## Looking through crystals that contain sulfur for a crystal of the right minimum direct gap

Out of 13 crystals that contain sulfur, which one has a minimum direct gap of 1.5 eV, to within 0.1 eV? I calculated the candidates one by one with LDA in Quantum ESPRESSO. The atomic positions and cell shapes were taken from a prior PBE relaxation. The table below lists the mean atomic mass of each candidate, which is known in advance.

\begin{tabular}{lr}
\hline
candidate & mean atomic mass (u) \\
\hline
HgSO4 (F-43m) & 49.44 \\
HgPb4S5 (I-4m2) & 118.97 \\
InSbTeS2 (Imm2) & 85.66 \\
Pb2SeS (Pmm2) & 131.36 \\
Zn3Be3Se2S4 (Cm) & 42.45 \\
Li4SeS (R-3m) & 23.13 \\
ZnCd2Te2S (Cm) & 96.24 \\
Zn4HgS5 (I-4m2) & 62.24 \\
LaAgSO (P4/nmm) & 73.71 \\
Ge6Te3Se2S (C2) & 84.05 \\
CaTi2PbSO5 (Amm2) & 45.51 \\
Pb2SeS (R-3m) & 131.36 \\
Na8SeS3 (Pm-3m) & 29.92 \\
\hline
\end{tabular}

Among crystals that contain sulfur, the earlier results show a trend: a higher mean atomic mass mostly comes with a smaller minimum direct gap. This tells us where to look. First up is InSbTeS2, and its minimum direct gap is 0.2 eV. This is too low. Going to a lower mean atomic mass leads to CaTi2PbSO5, at 45.51 u, which gives 1.7 eV. The linear estimate from the last two results is a mean atomic mass of roughly 50.86 u. HgSO4, with 49.44 u, is the closest of those left, and its result is 1.5 eV. That is within tolerance, so this crystal is the answer to the search.